# Screening crystals of space group Pm for a target density

The task is to identify, among 9 crystals of space group Pm, a crystal whose density equals 8.1 g/cm³ within 0.1 g/cm³. Calculations are performed with PBE+D3(BJ) in VASP 6.6.1 for one candidate at a time.

The table below gives the known mean atomic mass of all candidates.

| candidate | mean atomic mass (u) |
|---|---|
| ZrHfTeSe3 | 106 |
| TaReMo2Te4S4 | 100 |
| Ta3WSe5S3 | 101 |
| Sn4Se3S5 | 73 |
| Ga2In2TeSe3 | 92 |
| Re4Te2Se3S3 | 111 |
| Nb2W2TeSe7 | 103 |
| VPtSe2S2 | 78 |
| NbMo3Se5S3 | 73 |

The choice of candidate follows a trend seen in earlier results for crystals of space group Pm: where the mean atomic mass is higher, the density is mostly higher as well. As the first candidate we take Ta3WSe5S3. Its density comes out at 8.4 g/cm³. The result is above the target, so we continue with TaReMo2Te4S4, a candidate with a lower mean atomic mass (100 u), and obtain 8.1 g/cm³. This lies within the tolerance around the target of 8.1 g/cm³, so this crystal is the one sought, found after two runs.